### Volume per atom of ZrTi4N5 (Immm) as a function of pressure

Goal of this search: a volume per atom of 9.992 Å³ for ZrTi4N5 (Immm), with a tolerance of 0.010 Å³. The setting varied is pressure. Calculations use PET-MAD-S 1.6 in UPET. Only a limited set of settings is available. It consists of 0, 1.5, 3 and 6 GPa.

First try: 0 GPa. This gives 10.117 Å³. Our value is too high. Because pressure lowers the volume per atom, the search moves toward 1.5 GPa. That run gives 10.055 Å³. Next comes a linear estimate. The last two runs point to about 3.0 GPa. At 3 GPa, the closest setting, the result is 9.995 Å³. This is within the tolerance. The search ends.